Tuning the density of ZrAl3 (I4/mmm) by share of Zr replaced by Hf

Using VASP 6.6.1 with r2SCAN, we change the share of Zr replaced by Hf for ZrAl3 (I4/mmm) until its density lies within 0.100 g/cm³ of 5.248 g/cm³. Runs can be done only at 0, 25, 50, 75 and 100 %.

At 0 %, the first result is 4.156 g/cm³.
Since the first run, at an extreme setting, came out too low, the search can only move in one direction. 25 % is next and yields 4.709 g/cm³.
A linear estimate based on the last two runs gives about 49 %. The closest setting available is 50 %, with 5.269 g/cm³.
That meets the target 5.248 g/cm³ within the tolerance. Search complete after three runs.